**The formation energy across crystals of space group C2/m that contain nitrogen and the search for a target value**

Using PBE in Quantum ESPRESSO 7.5, we calculate the formation energy of 12 crystals of space group C2/m that contain nitrogen one by one until one reaches -1.452 eV/atom within 0.040 eV/atom.

Each candidate already has a calculated mean nearest-neighbour distance, shown in the table.

```
candidate   mean nearest-neighbour distance (Å)
ZrHfN2                                   2.2650
Sc4InN5                                  2.2284
Zr3Ti2N5                                 2.1873
Zr2Si3GeN8                               1.8903
Y3Sc4N7                                  2.2798
ZrTi2Mo2N5                               2.0838
Ca2WN2                                   2.1233
ZrHf5N6                                  2.2610
Nb4SiCN2                                 2.2014
Sc5AlN6                                  2.1924
Ti5C2N3                                  2.1310
Sc2AlInN4                                2.1753
```

Earlier work on crystals of space group C2/m that contain nitrogen shows the formation energy mostly falling as the mean nearest-neighbour distance rises, so candidates with a larger mean nearest-neighbour distance are expected to have a lower formation energy. The first candidate is ZrHf5N6, and its formation energy comes out as -1.718 eV/atom. The value falls short, so we move to Nb4SiCN2, with a smaller mean nearest-neighbour distance of 2.2014 Å. It returns -0.675 eV/atom. A linear estimate from the last two results suggests a mean nearest-neighbour distance of about 2.2458 Å. Among those left, Sc4InN5 is closest with 2.2284 Å. Its result is -1.454 eV/atom. This crystal is the one the search looks for, so it ends here.